### Screening crystals that contain tantalum by density of states near the Fermi level

This search looks for a density of states near the Fermi level of 0.576 states/eV per atom, within 0.020 states/eV per atom, among 12 crystals that contain tantalum, calculating one candidate at a time with SCAN in VASP. Structures come from a prior relaxation with r2SCAN. The mean atomic mass is already known for every candidate:

```json
[
  {"candidate": "TiTa2VSi4", "structure": "Pmm2", "mean atomic mass (u)": 72},
  {"candidate": "TaSi2C3", "structure": "I-4m2", "mean atomic mass (u)": 46},
  {"candidate": "Ta2Si3Ge3C2", "structure": "R3m", "mean atomic mass (u)": 69},
  {"candidate": "Ba2TaSbO6", "structure": "P4/mmm", "mean atomic mass (u)": 67},
  {"candidate": "HfTaNbN3", "structure": "Amm2", "mean atomic mass (u)": 82},
  {"candidate": "TaVN2", "structure": "Amm2", "mean atomic mass (u)": 65},
  {"candidate": "ZrTaVSi6", "structure": "P2", "mean atomic mass (u)": 55},
  {"candidate": "TiTaPb2O6", "structure": "P4/mmm", "mean atomic mass (u)": 74},
  {"candidate": "Ta2Se5", "structure": "Cmmm", "mean atomic mass (u)": 108},
  {"candidate": "TaNbRu6", "structure": "P4/mmm", "mean atomic mass (u)": 110},
  {"candidate": "TaAgW3", "structure": "Cm", "mean atomic mass (u)": 168},
  {"candidate": "HfTaN", "structure": "P31m", "mean atomic mass (u)": 124}
]
```

Among crystals that contain tantalum, earlier results link a higher mean atomic mass to a higher density of states near the Fermi level in most cases. The search uses this.

The search starts with ZrTaVSi6, which gives 0.254 states/eV per atom.

This is too low, so the next candidate has a higher mean atomic mass: TaNbRu6, at 110 u. It gives 1.110 states/eV per atom.

Linear estimate: a mean atomic mass of about 76 u. Nearest remaining candidate: TiTaPb2O6, at 74 u, giving 0.314 states/eV per atom.

Drawing a straight line through the two latest points gives a mean atomic mass near 86 u, so HfTaNbN3 (82 u) is next. It gives 0.409 states/eV per atom.

The last two results, joined by a straight line, place the target at a mean atomic mass of about 96 u. Ta2Se5, at 108 u, is nearest and gives 0.573 states/eV per atom.

That matches the target of 0.576 states/eV per atom, so this is the crystal sought. The search ends after five runs.